Finding the share of Ta replaced by Nb that gives SrTaO3 (cubic perovskite) a chosen lattice parameter a

The question here is which share of Ta replaced by Nb sets the lattice parameter a of SrTaO3 (cubic perovskite) to 5.7527 Å, within 0.0010 Å, and we answer it with MACE-MPA-0 calculations in MACE. The available settings are 0, 33.3, 66.7 and 100 %, and no others.

We start at 0 % and obtain 5.7433 Å.

A first result below the target at the outermost setting leaves only one direction open. The search therefore turns to 33.3 % and finds 5.7522 Å. This is close enough to the target of 5.7527 Å, which ends the search after two runs.